Finding the pressure that gives GeSn2Pb3 (P3m1) a wanted volume per atom

Our aim is to tune the pressure until the volume per atom of GeSn2Pb3 (P3m1) equals 34.208 Å³ within 0.200 Å³, with every step computed using PET-OMat-S in UPET. For this question we are restricted to runs at 0, 2, 4 and 6 GPa.

We begin at 0 GPa, where the calculation yields 37.778 Å³. The result up to this point is too high. It is known that pressure lowers the volume per atom, so the setting has to be shifted accordingly, and with 2 GPa the calculation gives 35.706 Å³.

The linear estimate based on the two most recent runs is about 3.4 GPa. Since 4 GPa is the nearest setting available, we calculate there and find 34.148 Å³. This lies within the tolerance of the target, so the search ends here.

All of the calculations mentioned above appear in the table below, listed in the order in which they were run.

```
pressure (GPa),volume per atom (Å³)
0,37.778
2,35.706
4,34.148
```